## Which of the crystals that contain iodine has the wanted formation energy

The aim is to find, among 11 crystals that contain iodine, one with a formation energy of -0.386 eV/atom, within 0.050 eV/atom. Candidates are calculated one at a time with r2SCAN in VASP.

The table below lists the mean nearest-neighbour distance of each candidate, taken from earlier calculations.

| candidate | mean nearest-neighbour distance (Å) |
|---|---|
| TlAgI2 (I4/mcm) | 3.075 |
| CsCaI3 (Cmcm) | 3.300 |
| Bi4Se4IBr3 (Pm) | 2.851 |
| CsInI4 (Cmmm) | 3.051 |
| KSrI3 (P4/mbm) | 3.348 |
| Hg2IF (I4mm) | 2.373 |
| Cs2TeICl5 (I4mm) | 2.875 |
| Cu2HgI4 (P-42m) | 2.648 |
| Cs2AgBiI6 (Fm-3m) | 3.263 |
| KGeI3 (R3m) | 2.939 |
| BaCaAsI (Pmm2) | 2.988 |

Earlier results for crystals that contain iodine show that those with a larger mean nearest-neighbour distance mostly have a lower formation energy, and this guides the choice. The search begins with KSrI3, which gives -1.949 eV/atom. Since the result is too low, Cu2HgI4 is chosen for its smaller mean nearest-neighbour distance (2.648 Å). It gives -0.412 eV/atom. That value lies within the tolerance, and the search among crystals ends here after two runs.